**Crystals that contain rubidium with a chosen effective electron mass**

Which of these 12 crystals that contain rubidium has an effective electron mass of 0.471 mₑ, within 0.030 mₑ? The effective electron mass is calculated with PBE+D3(BJ) in VASP, one candidate at a time.

Here are the candidates together with their band gap, as found in earlier calculations.

```
candidate                   band gap (eV)
RbAlPBr (Cc)                        2.075
Rb2S (antifluorite)                 2.064
CsRbCd2Br6 (Fm-3m)                  0.796
Rb2CaH2Cl2 (P4/mmm)                 3.671
Rb2Na2Br2O (I4/mmm)                 0.981
RbSnBr3 (cubic perovskite)          0.333
RbLiBr2O8 (R3m)                     2.453
RbNaI2O8 (R3m)                      2.376
RbKBr2O8 (R3m)                      2.824
RbNaCl2O8 (R3m)                     4.486
Rb2CdI3Cl (Immm)                    1.859
Rb2CdICl3 (Immm)                    2.353
```

The choice here is guided by earlier results for crystals that contain rubidium, where a larger band gap has mostly come with a larger effective electron mass.

Starting with RbSnBr3, the calculation gives 0.082 mₑ. That is below the target. Next comes Rb2CdI3Cl, with a larger band gap of 1.859 eV, and it gives 0.435 mₑ. A linear estimate based on the last two results gives a band gap of about 2.015 eV. Since Rb2S is nearest among those left, at 2.064 eV, it is calculated next and gives 0.343 mₑ. Rb2S breaks the rule of thumb, moving away from the target. So the band gap is only a rough guide, and the search goes on from here. Since the result is below the target, a crystal with a larger band gap comes next. RbLiBr2O8, at 2.453 eV, gives 1.029 mₑ. A straight line through the last two results puts the target at a band gap of about 2.137 eV. Of the candidates left, RbAlPBr comes nearest, at 2.075 eV, and gives 0.297 mₑ. The last two results, joined by a straight line, suggest a band gap of about 2.165 eV. Next is therefore Rb2CdICl3, at 2.353 eV, the nearest remaining candidate, giving 0.481 mₑ. This is the crystal that was being looked for, so the search ends here.